At which strain along [0001] under uniaxial stress does the volume per atom of MgZnSe2 (R-3m) equal 19.171 Å³, within 0.020 Å³? Calculations with PBEsol in Quantum ESPRESSO settle it. Only -3.6, -2.4, -1.2 and 0 % can be used. Other settings are not available for runs.

The first run is at 0 %. It gives 19.305 Å³.

The value so far is too high. It is known that stretching a crystal usually gives it more volume. The next setting is therefore -1.2 %. It gives 19.180 Å³. This is within the tolerance. The search ends.